**Finding the share of P replaced by Sb at which Ga2BP3 (Cc) reaches a set density**

For Ga2BP3 (Cc), find the share of P replaced by Sb at which the density comes to 4.7 g/cm³ within 0.2 g/cm³. Each run is a calculation with LDA in the unnamed code. Only the following settings are available: 0, 33.3, 50, 83.3 and 100 %.

At 0 %, the first run gives 4.1 g/cm³. Result of the first run: too low, at an extreme setting. That leaves the settings on one side only. Next: 50 %, which gives 5.4 g/cm³. A straight line through the last two runs reaches the target at about 23 %. The nearest available setting is 33.3 %, which gives 5.0 g/cm³. Final answer: none of the settings works. The results for 0 % and 33.3 %, two neighbouring settings, bracket the target of 4.7 g/cm³, but both lie outside the tolerance. The best is 33.3 %, with 5.0 g/cm³. Linear interpolation reaches the target at roughly 22 %.